Which of 12 films with (10-10) faces has an ionisation energy of 6.916 eV, within 0.100 eV? The ionisation energy is calculated with PBE0@PBE in GPAW, one candidate at a time. PBE was used beforehand to relax the crystal structures. From earlier calculations, the band gap is known for every candidate:

```
candidate           crystal structure                     film  band gap (eV)
Ca2PbF6(10-10)                  P-3m1                   10.4 Å            6.8
MgCd2O3(10-10)                  P-3m1                    5.6 Å            2.6
Cd3Te2S(10-10)                      –   12 Å, S at the surface            2.3
MgZnSe2(10-10)                 P6_3mc                   10.8 Å            3.4
GaAs(10-10)                  wurtzite                   17.5 Å            1.9
Al2GaB3P3N3(10-10)               P31m                    9.6 Å            3.0
NaSrP(10-10)                    P-62m                   20.0 Å            1.9
MgTe(10-10)                    P6_3mc                   12.0 Å            3.4
ZnO(10-10)                   wurtzite                    5.7 Å            3.7
GaP(10-10)                   wurtzite                    6.7 Å            3.0
Rb2SnF6(10-10)                  P-3m1                   21.4 Å            8.2
Al4InN5(10-10)                      –  14 Å, In at the surface            2.4
```

In earlier results for films with (10-10) faces, crystals with a larger band gap mostly show a higher ionisation energy, and the candidates are chosen accordingly.

The first candidate is ZnO(10-10), with an ionisation energy of 7.806 eV.

Too high. Next comes Al4InN5(10-10), whose band gap is smaller at 2.4 eV, and it gives 5.937 eV.

MgZnSe2(10-10) follows, as its band gap of 3.4 eV is larger and the last result was too low. The result is 6.862 eV.

Here the result falls within the tolerance, identifying this crystal as the one looked for.